The question is which of 9 crystals of the CsCl type reaches a density of states near the Fermi level of 1.34 states/eV per atom, within 0.03 states/eV per atom. Candidates are calculated one after another using PBEsol+SOC in the unnamed plane-wave code.

Earlier calculations give the volume per atom of every candidate:

| candidate | volume per atom (Å³) |
|---|---|
| ThSb | 27.6 |
| LaHg | 28.1 |
| ThBi | 29.2 |
| ThAs | 23.4 |
| TlBi | 30.1 |
| ThSn | 27.9 |
| ThP | 21.6 |
| TlP | 21.1 |
| TlAs | 23.1 |

Earlier results for crystals of the CsCl type show that those with a larger volume per atom mostly have a higher density of states near the Fermi level. This guides the choice.

Starting with TlP: 0.61 states/eV per atom. Since the value is too low, LaHg is tried next for its larger volume per atom of 28.1 Å³. It gives 1.36 states/eV per atom. LaHg meets the target with 1.36 states/eV per atom, after two runs.